**Screening crystals of space group P-4m2 for a chosen band gap**

The task is to find which of 11 crystals of space group P-4m2 has a band gap of 1.7 eV, within 0.1 eV. The band gap is calculated one candidate at a time with AM05 in VASP 6.6.1. From earlier calculations, the volume per atom of each candidate is already known:

| candidate | volume per atom (Å³) |
|---|---|
| B2SbAs | 15.703 |
| SiGe2Sn | 24.943 |
| Zr3HfO8 | 11.050 |
| InAlN2 | 12.773 |
| Ga2BiSb | 30.334 |
| GaBP2 | 15.467 |
| GaInP2 | 22.716 |
| NbV5Sn2 | 15.396 |
| Al3BP2N2 | 12.837 |
| NbInO4 | 11.192 |
| AgInTe2 | 33.404 |

For crystals of space group P-4m2, earlier results suggest a trend: the volume per atom and the band gap tend to move in opposite directions, so those with a larger volume per atom mostly have a smaller band gap. This guides which one to pick. I started with InAlN2, which gives 1.2 eV. Since the value falls short, the next candidate is Zr3HfO8, whose volume per atom of 11.050 Å³ is smaller. The result is 4.1 eV. The result is above the target. I therefore moved to a crystal with a larger volume per atom, namely NbInO4 (11.192 Å³), which gives 2.0 eV. So the search ends here with no hit. It is worth seeing how that conclusion is reached. The results and the guiding rule together say the wanted crystal should have a volume per atom between 11.192 Å³ and 12.773 Å³, and when I checked the candidates we had not run yet, none of them fell between those values. The closest result was NbInO4's, at 2.0 eV.